One candidate at a time, PET-OMat-S calculations in UPET give the estimated Vickers hardness of 9 crystals of space group P31m that contain nitrogen, until one reaches 9.45 GPa within 0.50 GPa. Earlier calculations give the volume per atom of each candidate:

```
candidate,volume per atom (Å³)
B6AsP2N3,9.141
B6As2PN3,9.508
Al2GaIn3N6,13.465
Al5GaN6,10.814
Ga6PN5,13.035
Al6P5N,18.674
Ga6AsN5,13.332
Ga6P5N,19.058
Al2GaB3N6,8.503
```

Earlier results for crystals of space group P31m that contain nitrogen show that those with a larger volume per atom mostly have a lower estimated Vickers hardness. This guides the choice among the candidates.

For Ga6PN5, calculated first, the result is 13.94 GPa. The result is above the target. We turn to Al6P5N, whose volume per atom is larger at 18.674 Å³, and obtain 7.58 GPa. Too low. The next candidate should have a smaller volume per atom, so we take Al2GaIn3N6 (13.465 Å³). Its result is 11.79 GPa. No crystal meeting the condition was found in three runs. Taken together with the guiding rule, the results narrow the wanted volume per atom to the interval between 13.465 Å³ and 18.674 Å³. The untried candidates all lie outside it, so the search ends. The closest value obtained was 7.58 GPa, for Al6P5N.